**How the biaxial strain in its plane is chosen to give CdI2 (single layer) a wanted ionisation energy**

The task is to find the biaxial strain in its plane at which CdI2 (single layer) has an ionisation energy of 6.80 eV, within 0.01 eV. For this, calculations are made with r2SCAN in VASP 6.6.1. For this question, the settings at which runs can be carried out are -2, -1, 0, +1 and +2 %, and no others.

At +1 %, the first run gives 6.76 eV. So far the value is too low. One run is not enough to show which way to go, so the calculation is repeated at 0 %, giving 6.69 eV.

The next setting is found with a straight line through the last two runs, which meets the target at about +1.6 %. At +2 %, the nearest setting available, a value of 6.82 eV is obtained. The search ends here without success. Between +1 % and +2 % there is no further setting, and the target of 6.80 eV is passed somewhere between their results, yet both lie outside the tolerance. +2 % gives the nearest value, 6.82 eV. Interpolating linearly, about +1.7 % would be needed.